For PbZrO3 (Amm2), the aim is a volume per atom of 14.74 Å³, within 0.03 Å³, and the quantity to be varied is the biaxial strain in the (010) plane. The calculations were carried out at the PBEsol level in VASP 6.6.1. Calculations are, however, available only at -1.6, -0.8, 0, +0.8 and +1.6 %, so the answer must be drawn from these settings alone.

At 0 %, the calculation yields 14.48 Å³. It is known that stretching a crystal usually gives it more volume. As the result obtained so far is too low, the search moves accordingly to +0.8 %, where the value is 14.62 Å³. On a linear estimate, the target should be met at approximately +1.49 %. The closest setting on offer is +1.6 %, and there the result is 14.76 Å³. As this is within the tolerance of the target, the search is complete, having required three runs in all.